The question here is which biaxial strain in the (100) plane gives CuPt (C2) a volume per atom of 13.25 Å³, within 0.03 Å³. I calculated it with r2SCAN in VASP 6.6.1. Runs are possible at -3.6, -2.4, -1.2 and 0 % and at no other settings.

The first run, at 0 %, gives 13.63 Å³. The result so far is too high. Since stretching a crystal usually gives it more volume, I moved to −1.2 %, which gives 13.44 Å³. By a straight line through the two latest results the target lies at about −2.4 %. At −2.4 %, the closest available, I get 13.26 Å³. That is close enough to 13.25 Å³, so I ended the search here.